Which pressure brings H4C4NO (C2/c) to the target lattice parameter b?

Here we search for the pressure at which the lattice parameter b of H4C4NO (C2/c) equals 10.36 Å to within 0.03 Å, using r2SCAN+D4 in VASP. We can only run the calculation at 0, 1.5, 3 and 4.5 GPa.

Our first run is at 4.5 GPa and gives 10.21 Å. So far the result is too low. We know that pressure usually shortens the lattice parameters, and that points the search toward 1.5 GPa. The run with 1.5 GPa gave 10.53 Å. Following a straight line through the last two runs, the target falls at about 3.1 GPa. So the next run is at 3 GPa, the nearest available setting, giving 10.35 Å. That is inside the tolerance for a target of 10.36 Å, so we stop after three runs.